At which biaxial strain in the (0001) plane does the mean nearest-neighbour distance of SiC (wurtzite) reach 1.860 Å? A deviation of 0.002 Å is allowed. The runs use Tersoff in LAMMPS 22 Jul 2025. The settings at which a calculation may be performed are restricted to -2, -1, 0, +1 and +2 %.

Start at 0 %. The result is 1.888 Å. So far the result was too high. It is known that stretching a crystal usually moves its atoms apart. That pointed to -1 % as the next setting. The run gave 1.874 Å. A linear estimate from the last two runs points to about -2.0 %. The run at -2 % is the nearest possible. Its value is 1.861 Å. The target is 1.860 Å, and this is within the tolerance. We stop here.